At which biaxial strain in the (001) plane does the mean nearest-neighbour distance of CsCdCl3 (cubic perovskite) reach 2.867 Å, within 0.003 Å? This question is answered by calculations with SevenNet-l3i5+D3(BJ) in SevenNet 0.13.0. Each run must use one of the following settings: -3, -1.5, 0, +1.5 and +3 %.

We begin at 0 % and obtain 2.853 Å.

Because the current value is too low and stretching a crystal usually moves its atoms apart, the setting is moved accordingly. The run at +3 % gives 2.867 Å. The result falls within the tolerance, and the search stops after two runs.